We search 9 films with (100) faces for one with a band gap of 6.46 eV, allowing 0.10 eV either way. Each candidate is calculated on its own, with r2SCAN in the unnamed code.

The table below lists the mean nearest-neighbour distance for each candidate, taken from earlier calculations.

| candidate | crystal structure | film | mean nearest-neighbour distance (Å) |
|---|---|---|---|
| Nb8In(100) | I4/mmm | 19.7 Å | 2.7925 |
| CuAsS(100) | Pnma | 11.3 Å | 2.2472 |
| ZnCd2S3(100) | C2 | 18.0 Å | 2.3971 |
| La3Pb7(100) | Cmmm | 9.5 Å | 3.2663 |
| MgZn4O5(100) | C2/m | 4.3 Å | 1.8709 |
| Ba2SnPbO6(100) | I4/m | 5.9 Å | 2.1359 |
| Al3CoRu2(100) | Cmmm | 8.3 Å | 2.5164 |
| CaSO4(100) | Cmcm | 7.0 Å | 1.6212 |
| SrZrTiPbO6(100) | I-4 | 11.4 Å | 2.0503 |

We can use a trend seen in earlier results for films with (100) faces. Those with a larger mean nearest-neighbour distance mostly have a smaller band gap, which tells us where to look.

For ZnCd2S3(100), the first one we try, the band gap is 2.04 eV. To bring the value up, we go to a crystal with a smaller mean nearest-neighbour distance: CaSO4(100), at 1.6212 Å. This gives 6.47 eV. This crystal matches the target of 6.46 eV, so we are done after two runs.